Finding a chosen minimum optical phonon frequency among crystals of space group P-43m

Target: a minimum optical phonon frequency of 32 cm⁻¹, within 2 cm⁻¹, for one of 10 crystals of space group P-43m. Calculations are done one at a time with MACE-MPA-0 in MACE.

From previous calculations, the bulk modulus of each candidate is listed below.

\begin{tabular}{lr}
\hline
candidate & bulk modulus (GPa) \\
\hline
W4GeC3 & 107 \\
Mg4VN4 & 128 \\
Hf4CoIr3Sb4 & 162 \\
In7Au4Sn & 54 \\
Ge7Sn & 65 \\
Na3CuCl4 & 23 \\
Na3CuBr4 & 17 \\
Na3LiBr4 & 15 \\
Rb4VS4 & 9 \\
Na3CuI4 & 16 \\
\hline
\end{tabular}

Among crystals of space group P-43m, a higher bulk modulus mostly goes with a higher minimum optical phonon frequency, according to earlier results. The choice follows this.

Beginning with Na3CuI4 gives 26 cm⁻¹. The result lies below the target. The next candidate therefore has a higher bulk modulus: Na3CuCl4, at 23 GPa, which gives 61 cm⁻¹. Since the value is too high, a crystal with a lower bulk modulus is chosen next. This is Na3CuBr4, with 17 GPa, and it gives 29 cm⁻¹. Nothing found. The rule and the results so far put the wanted bulk modulus between 17 GPa and 23 GPa. No candidate left untried lies in that window. Nearest was Na3CuBr4, at 29 cm⁻¹.